We want the maximum zone-centre phonon frequency without LO shift of ZnO (zinc blende) at 333 cm⁻¹, within 1 cm⁻¹. Calculations with RPBE in VASP tell us which biaxial strain in the (111) plane achieves this. Here the calculation accepts only a few settings, namely -2, -1, 0, +1 and +2 %.

A first calculation at -2 % gives 361 cm⁻¹. Our first choice is the setting at one end of the range, and the result is too high. Only one side is left to search. We continue with -1 %, which gives 350 cm⁻¹. We fit a straight line to the last two runs and read off about +0.5 %. The run at +1 %, nearest to that, gives 336 cm⁻¹. The last step goes the right way but not far enough, so we move on to +2 %. It gives 333 cm⁻¹. That value lies close enough to the target, 333 cm⁻¹, and we stop after four runs.